I looked among 8 crystals of space group Imm2 that contain arsenic for a shear modulus of 32.5 GPa, within 0.9 GPa. The shear modulus was calculated for one candidate after another, with PET-OMat-S in UPET 0.3.1. Earlier calculations give the mean nearest-neighbour distance of all candidates, as listed below.

| candidate | mean nearest-neighbour distance (Å) |
|---|---|
| In5As2P3 | 2.5986 |
| B7As2P3N2 | 1.8704 |
| Al5As2P3 | 2.4034 |
| Al2GaIn2As5 | 2.5209 |
| Al7As2P3N2 | 2.2273 |
| In3SbAs2 | 2.7104 |
| In7As2P3N2 | 2.4527 |
| Ga7As2P3N2 | 2.2601 |

I relied on a trend seen in earlier results for crystals of space group Imm2 that contain arsenic: where the mean nearest-neighbour distance is larger, the shear modulus mostly falls. My first calculation was for Ga7As2P3N2. The result is 52.3 GPa. That is too high, so I turned next to a crystal with a larger mean nearest-neighbour distance: Al5As2P3, whose mean nearest-neighbour distance is 2.4034 Å. It gives 43.6 GPa. A straight line through the last two results puts the target at a mean nearest-neighbour distance of about 2.5862 Å. Of the remaining candidates, In5As2P3 comes nearest, at 2.5986 Å. It gives 29.1 GPa. The linear estimate from the last two results is a mean nearest-neighbour distance of about 2.5528 Å. Among the remaining crystals, Al2GaIn2As5 with 2.5209 Å is nearest, and its result is 32.4 GPa. This crystal is the one I was looking for.